This example searches among 9 crystals of three elements. The goal is a Young's modulus of 43.65 GPa, within 7.00 GPa. Each run calculates one candidate with PET-OMat-S in UPET. Each candidate's mean nearest-neighbour distance is known from earlier calculations and is shown in the table.

| candidate | structure | mean nearest-neighbour distance (Å) |
|---|---|---|
| GaNi5Hg4 | P4/m | 2.586 |
| Ni3SeO6 | R3 | 1.902 |
| Al4GaP5 | I-4 | 2.384 |
| Ga7As3P4 | R3m | 2.405 |
| Mg10InPb | P-62m | 3.192 |
| Cu3PtSn4 | P2/m | 2.653 |
| HfTiC2 | P6_3mc | 2.049 |
| NiCu2Ag | P-3m1 | 2.540 |
| Ta4CN | P2_1/m | 2.185 |

Earlier results for crystals of three elements show that those with a larger mean nearest-neighbour distance mostly have a lower Young's modulus. We use this to choose the next candidate. First we calculate Ni3SeO6. This gives 209.52 GPa. We are too high. A crystal with a larger mean nearest-neighbour distance should help. Cu3PtSn4 has 2.653 Å and gives 78.04 GPa. This is too high. So we pick a crystal with a larger mean nearest-neighbour distance: Mg10InPb, with 3.192 Å. It gives 31.38 GPa. Summary of the search. Lower bound on the mean nearest-neighbour distance: 2.653 Å. Upper bound: 3.192 Å. Both bounds follow from the results so far and the search rule. Untried candidates in this range: none. Closest result: Mg10InPb, with 31.38 GPa.